The aim is to find which of 12 crystals of space group P4_2/mnm has a density of 4.20 g/cm³, within 0.20 g/cm³, calculating one candidate at a time with PET-OMat-S in UPET 0.3.1.

Below, each candidate is listed with its known mean atomic mass.

| candidate | mean atomic mass (u) |
|---|---|
| CdO | 64.2 |
| In3Fe | 100.1 |
| TaO2 | 71.0 |
| In3Ru | 111.4 |
| CoSn3 | 103.8 |
| Al3Ru | 45.5 |
| HfNi4P2 | 67.9 |
| MnO2 | 29.0 |
| MgTa2O6 | 53.6 |
| Nb2ZnSe6 | 80.6 |
| SnO2 | 50.2 |
| Be | 9.0 |

Guiding the choice is a rule from earlier results for crystals of space group P4_2/mnm: a higher mean atomic mass mostly comes with a higher density.

Starting with CdO, the calculation gives 5.97 g/cm³. Since the result is too high, Al3Ru is chosen next for its lower mean atomic mass of 45.5 u, and it gives 4.30 g/cm³. With this result the crystal that was looked for has been found.